Calculations with r2SCAN+D3(BJ) in GPAW, one candidate at a time, look for a density of states near the Fermi level of 0.507 states/eV per atom within 0.010 states/eV per atom among 10 crystals of space group Pm-3m.

Each candidate's mean nearest-neighbour distance is already known from earlier calculations:

| candidate | mean nearest-neighbour distance (Å) |
|---|---|
| LaB6 | 1.851 |
| Sn | 3.037 |
| Ba3MgO | 3.026 |
| Se | 2.793 |
| Te | 3.160 |
| P | 2.420 |
| Si | 2.515 |
| Ca3MgO | 2.674 |
| In | 3.006 |
| Sb | 3.064 |

Previous results for crystals of space group Pm-3m mostly pair a larger mean nearest-neighbour distance with a higher density of states near the Fermi level, and candidates are chosen accordingly. Starting with Sn: density of states near the Fermi level 0.526 states/eV per atom. Above the target, so a smaller mean nearest-neighbour distance is tried next. Ba3MgO, at 3.026 Å, gives 0.897 states/eV per atom. Contrary to the rule of thumb, Ba3MgO moved the result away from the target. Something besides mean nearest-neighbour distance matters here. The search goes on. To bring the value down, a smaller mean nearest-neighbour distance was needed. P, with a mean nearest-neighbour distance of 2.420 Å, came next and gave 0.292 states/eV per atom. Linear estimate: mean nearest-neighbour distance of about 2.635 Å. Closest remaining candidate Ca3MgO (2.674 Å) gives 0.512 states/eV per atom. This crystal is the one looked for, and the search ends here.